Objective: find the biaxial strain in the (10-10) plane at which the volume per atom of Mg3Sb2 (P-3m1) reaches 24.9 Å³ within 0.1 Å³. Each run is a SevenNet-0+D3(BJ) calculation in SevenNet 0.13.0. Runs are available only at the following settings: -3, -2, -1 and 0 %.

First run: setting -1 %, result 25.1 Å³.

Because stretching a crystal usually gives it more volume, and the value obtained so far is too high, the search moves to -2 %. This run gives 24.9 Å³.

This meets the target within the tolerance, which concludes the search.